The question for GeSn2Te2Se (P-3m1) is at which biaxial strain in the (10-10) plane its mean nearest-neighbour distance reaches 2.990 Å, within 0.001 Å. We answer it with PET-MAD-S 1.6 calculations in UPET. The settings available for runs are -1.5, -1, -0.5 and 0 %, and only those.

Starting point: 0 %, which gives 3.012 Å. So far the result is too high. We know that stretching a crystal usually moves its atoms apart, so that points to -1 % as the next setting. It gives 2.997 Å. A straight line through the last two runs reaches the target at about -1.47 %. The nearest available setting is -1.5 %, which gives 2.990 Å. That result is within the tolerance, which wraps up the search after three runs.